### Setting the mean nearest-neighbour distance of CoGeSnO4 (Pm) by means of biaxial strain in the (100) plane

Runs with PBE in GPAW are used to find the biaxial strain in the (100) plane at which CoGeSnO4 (Pm) reaches a mean nearest-neighbour distance of 1.943 Å. A deviation of up to 0.001 Å is accepted. Calculations are available only at -3.6, -2.4, -1.2 and 0 %.

A first calculation at 0 % yields 1.927 Å. The first run used an extreme setting. Its value was too low. Only settings on one side remain. The next run uses −1.2 %. It gives 1.930 Å. The last step went the right way but not far enough. The next run is at −3.6 %, further on. It gives 1.943 Å. The target of 1.943 Å is reached within the tolerance. The search ends after three runs.